The share of Ge replaced by C is varied until the density of states near the Fermi level of Si4Ge3Sn (P3m1) lies within 0.009 states/eV per atom of 0.229 states/eV per atom. The density of states near the Fermi level is obtained with PBE in GPAW 26.7.0. Only the settings 0, 33.3, 50, 83.3 and 100 % are available for calculation.

Starting at 100 %, the result is 0.274 states/eV per atom. At the starting setting, which lies at one end of the range, the value came out too high. All remaining candidates lie on one side of this setting. Of these, 83.3 % was run next. Its result is 0.250 states/eV per atom. The last step went the right way but not far enough. The next run, further on at 50 %, gives 0.203 states/eV per atom. Between 50 % and 83.3 % there is no further setting to try. The results for these two settings enclose the target of 0.229 states/eV per atom. Neither is close enough to it. The best available choice is 83.3 %, which gives 0.250 states/eV per atom. A linear estimate puts the target at about 68 %.